## Matching a target band gap within crystals with the cubic perovskite structure that contain oxygen

This section identifies a crystal among 8 crystals with the cubic perovskite structure that contain oxygen whose band gap equals 1.27 eV within 0.08 eV. Each candidate is calculated in turn with LDA in Elk. The crystal structures come from a prior relaxation with PBEsol.

All candidates come with a known mean atomic mass, given in the following table.

| candidate | mean atomic mass (u) |
|---|---|
| PbZrO3 | 69.28 |
| SrZrO3 | 45.37 |
| BaZrO3 | 55.31 |
| CaZrO3 | 35.86 |
| SrHfO3 | 62.82 |
| BaTaO3 | 73.26 |
| SnPbO3 | 74.78 |
| SrTiO3 | 36.70 |

The choice of candidates follows a trend seen in earlier results for crystals with the cubic perovskite structure that contain oxygen. In these, a higher mean atomic mass usually comes with a smaller band gap.

1. Our first calculation, for SrZrO3, gives 3.25 eV.
2. A higher mean atomic mass should lower the result, so we calculate PbZrO3, with 69.28 u, and find 2.31 eV.
3. This is too high, so we turn to a crystal with a higher mean atomic mass: SnPbO3, with a mean atomic mass of 74.78 u, gives 1.26 eV.

The value matches the target of 1.27 eV within the tolerance, so this crystal ends the search after three runs.